Using PBEsol in the unnamed code, I vary the thickness of a film with (11-20) faces until the mean nearest-neighbour distance of Si3C (R3m) is 1.998 Å to within 0.001 Å. For this, I am restricted to runs at 5.1, 6.8, 8.5 and 10.2 Å.

Starting at 6.8 Å, I get 1.982 Å. The value is below the target. To find out which way to move, I ran 5.1 Å, which gives 1.977 Å. Further from the target than before. On the other side, 10.2 Å gives 1.998 Å. This is within tolerance, so the search ends after three runs.